Task: among 9 crystals that contain germanium, identify one whose minimum direct gap is 3.73 eV to within 0.10 eV. The minimum direct gap is obtained with PBE calculations in ABINIT, one crystal at a time. All structures were first relaxed using r2SCAN. The table gives the known mean atomic mass of each candidate.

```
candidate,mean atomic mass (u)
GeO2 (I-42d),34.88
Si2GeO6 (C2/c),24.98
GeO2 (rutile),34.88
CsGeI3 (cubic perovskite),117.25
GeO2 (P3_221),34.88
SiGe (wurtzite),50.36
Mg2SiGeN4 (Pc),25.67
Si3Ge5 (Cm),55.93
Si3Ge (Pmma),39.22
```

Among crystals that contain germanium, a higher mean atomic mass has mostly gone with a smaller minimum direct gap in earlier results, and we use this to choose. Candidate 1 is GeO2 (P3_221), with a minimum direct gap of 3.58 eV. Since the value falls short of the target, we choose a lower mean atomic mass: Mg2SiGeN4 (25.67 u), which gives 3.75 eV. This crystal therefore meets the requirement, which ends the search.